Which of these 10 films with (11-20) faces that contain oxygen comes to an ionisation energy of 4.6 eV, within 0.1 eV? Each is calculated in turn with r2SCAN using GPAW 26.7.0.

Known from earlier work, the band gap of each candidate is shown below.

| candidate | crystal structure | film | band gap (eV) |
|---|---|---|---|
| CsClO3(11-20) | R3m | 12.7 Å | 5.8 |
| MgSiO3(11-20) | R3c | 9.7 Å | 4.4 |
| SrZrO2(11-20) | R3m | 5.5 Å | 0.2 |
| NaSbO3(11-20) | R-3 | 10.7 Å | 2.8 |
| Al2O3(11-20) | R3m | 10.6 Å | 4.2 |
| CuRhO2(11-20) | R-3m | 6.1 Å | 0.3 |
| MgZnO2(11-20) | P-6m2 | 5.2 Å | 1.8 |
| RbBrO3(11-20) | R3m | 9.2 Å | 4.7 |
| PbSbAsO6(11-20) | P312 | 7.8 Å | 3.1 |
| NaCoO2(11-20) | R-3m | 7.2 Å | 0.4 |

Previous work on films with (11-20) faces that contain oxygen shows that their band gaps and ionisation energies mostly increase together, which guides the selection. For PbSbAsO6(11-20), calculated first, the result is 7.5 eV. Since the value exceeds the target, SrZrO2(11-20) follows, with a smaller band gap of 0.2 eV. It yields 2.7 eV. The last two results, joined by a straight line, reach the target at a band gap of about 1.3 eV. Next comes MgZnO2(11-20), the closest left at 1.8 eV, which gives 5.0 eV. The last value is too high. A smaller band gap points to NaCoO2(11-20), at 0.4 eV, which gives 4.6 eV. This result lies within the tolerance, which identifies the crystal being searched for.